Which of the 9 crystals that contain arsenic has a mean nearest-neighbour distance of 2.4986 Å, within 0.0200 Å? To answer this, candidates were calculated one after another with PET-OMAD-S in UPET 0.3.1.

For each candidate the mean atomic mass is already available, and the values are listed below.

| candidate | mean atomic mass (u) |
|---|---|
| SrCu2As2 (I4/mmm) | 73 |
| BSi2As (I-42d) | 35 |
| B3SbAsP (Imm2) | 43 |
| Ga2In3As2P3 (Imm2) | 73 |
| Al2GaSb2As (I-4m2) | 74 |
| Al8Sb3As4N (P3m1) | 56 |
| Al3SbAs4 (P-43m) | 63 |
| CdSnAs2 (R-3m) | 95 |
| Al6Sb5As (Pm) | 70 |

Earlier data for crystals that contain arsenic suggest that the mean atomic mass and the mean nearest-neighbour distance vary together: where the mean atomic mass is higher, the mean nearest-neighbour distance is mostly larger as well. The choice of candidates followed this pattern.

The search started with Al8Sb3As4N, yielding 2.4058 Å. To raise the value, a candidate with a higher mean atomic mass was selected. Al6Sb5As, with 70 u, gave 2.5974 Å. Linear estimation from the two most recent results points to a mean atomic mass of about 63 u. Among the remaining crystals, Al3SbAs4, with 63 u, is closest and gave 2.5048 Å. The calculation for Al3SbAs4 gave 2.5048 Å, which satisfies the target of 2.4986 Å. In total, three runs were required.